Goal: find the share of Cd replaced by Ca at which CdO (rock salt) has a Young's modulus of 162.0 GPa (±3.0 GPa). All runs used PET-OMAD-S in UPET. Runs are only available at 0, 25, 50, 75 and 100 %.

First run at 75 %, result 173.2 GPa. Too high. With one point the direction is unclear, so a second run at 100 % gives 185.6 GPa.

The last two runs, joined by a straight line, put the target near 52 %. The closest available, 50 %, gives 162.6 GPa. That is within the tolerance, so the search stops here.